Using PET-OMat-S+D3(BJ) in UPET, we look for the share of Se replaced by Te at which Sb2Se3 (single layer) has a formation energy of 0.0254 eV/atom, give or take 0.0080 eV/atom. The workflow supports runs at 0, 33.3, 66.7, 83.3 and 100 % and at no other settings.

We start at 83.3 %, which gives −0.0063 eV/atom. That is too low, and one run does not tell us which way to go, so we try a second run at 66.7 %. It gives −0.0415 eV/atom. Following a straight line through the last two runs, the target falls at about 98 %. So the next run is at 100 %, the nearest available setting, giving 0.0253 eV/atom. This is close enough to the target of 0.0254 eV/atom, and the search ends after three runs.